At which biaxial strain in the (0001) plane does LiAg3 (P6_3/mmc) have a volume per atom of 16.532 Å³? Tolerance 0.030 Å³. Runs use PBEsol in the unnamed plane-wave code. Settings are limited to 0, +1, +2 and +3 %. Other values cannot be run.

First run at 0 %: 16.035 Å³. +1 % is next, because stretching a crystal usually gives it more volume and the value so far is too low. It gives 16.202 Å³. By a straight line through the last two points, the target lies at about +3.0 %. The run at +3 %, the closest setting available, gives 16.542 Å³. This meets the target of 16.532 Å³. Done after three runs.